The maximum atomic spin moment of 8 crystals that contain silicon is calculated one candidate at a time, with HSE06 in the unnamed code, until one comes within 0.1 μB of 2.1 μB. Earlier calculations give the following values of volume per atom for the candidates.

\begin{tabular}{lrr}
\hline
candidate & structure & volume per atom (Å³) \\
\hline
MnCu2SiS4 & Pmn2\_1 & 18.9 \\
TiCrSiC3 & P3m1 & 11.5 \\
MgMnCu4Si2S8 & Pm & 18.9 \\
CoSi & CsCl type & 10.5 \\
Ni2Ru2SiGe & P4mm & 12.6 \\
MnCuAgSiTe4 & I-4 & 29.3 \\
Fe2PtSi & F-43m & 12.9 \\
V2Co4Si3Ge & Amm2 & 12.9 \\
\hline
\end{tabular}

The choice was guided by a trend found in earlier results for crystals that contain silicon: where the volume per atom is larger, the maximum atomic spin moment is mostly larger as well.

For the first candidate, CoSi, the maximum atomic spin moment comes out as 1.1 μB.

The result lies below the target, so Fe2PtSi, whose volume per atom is larger at 12.9 Å³, is calculated next. It yields 3.3 μB.

A linear estimate based on the two most recent results suggests a volume per atom near 11.6 Å³. Calculated next is TiCrSiC3, the nearest remaining at 11.5 Å³, giving 2.1 μB.

This crystal is therefore the one sought.